# A screen of films that contain nickel by density of states at the Fermi level

Using PBE in the unnamed code, we calculate the density of states at the Fermi level of 10 films that contain nickel one by one until one reaches 1.47 states/eV per atom, within 0.01 states/eV per atom.

The table below lists the mean nearest-neighbour distance of each candidate, taken from earlier calculations.

```
candidate           crystal structure                     film  mean nearest-neighbour distance (Å)
GaNi2As(100)                   Pmn2_1                   10.4 Å                                2.343
NiPtSi2(010)                   Pmc2_1                   17.6 Å                                2.337
AlNi2As(010)                   Pmn2_1                   10.8 Å                                2.363
NiPtSiGe(010)                  Pmc2_1                   17.9 Å                                2.376
Ti2NiSn(100)                     Ama2                    4.6 Å                                2.505
Ni2PdPtSi2Ge2(010)                  –  12 Å, Pd at the surface                                2.379
Ni2PtRuSi2Ge2(010)                  –  12 Å, Ru at the surface                                2.353
Ni2SiGe(001)                   P2_1/m                   11.5 Å                                2.312
NiRuGe2(100)                     P2_1                    4.8 Å                                2.429
Cr2NiTe4(001)                    C2/m                   17.9 Å                                2.642
```

Within films that contain nickel, the density of states at the Fermi level has mostly been higher where the mean nearest-neighbour distance is larger, according to earlier results. This rule, limited to films that contain nickel, steers the choice of candidates.

The search starts with GaNi2As(100), which gives 0.49 states/eV per atom. The result falls short, and the next choice is Ti2NiSn(100), whose mean nearest-neighbour distance of 2.505 Å is larger. It yields 1.46 states/eV per atom. This is close enough to 1.47 states/eV per atom, so this crystal is the answer to the search.